### Crystals of space group I-4m2 that contain phosphorus with a prescribed elastic constant C11

Which of the 12 crystals of space group I-4m2 that contain phosphorus has an elastic constant C11 of 89 GPa, within 2 GPa, is found by calculating candidates in turn with PET-OMAD-S in UPET 0.3.1.

Previous calculations provide the formation energy of all candidates. They are collected in the following table.

```
candidate,formation energy (eV/atom)
In3As2P,-0.196
Al2GaAs2P,-0.430
Ga3As2P,-0.336
Ga2In3P5,-0.262
In3P2N,-0.030
Al2InSbP2,-0.261
Al3As2P,-0.473
AlIn2AsP2,-0.299
In5Sb2P3,-0.114
Al2InP2N,-0.475
Al2InAs2P,-0.375
AlGa2AsP2,-0.421
```

In earlier results for crystals of space group I-4m2 that contain phosphorus, the formation energy and the elastic constant C11 mostly move in opposite directions: a higher formation energy, a lower elastic constant C11. This trend guides the search among the candidates. We start with Al3As2P. The result is 130 GPa. The value is above the target. The next candidate, In3As2P, has a higher formation energy of −0.196 eV/atom and yields 98 GPa. The linear estimate from the last two results is a formation energy of about −0.118 eV/atom. The closest remaining candidate is In5Sb2P3, at −0.114 eV/atom, which gives 90 GPa. The result is within the tolerance, so this is the crystal that was looked for.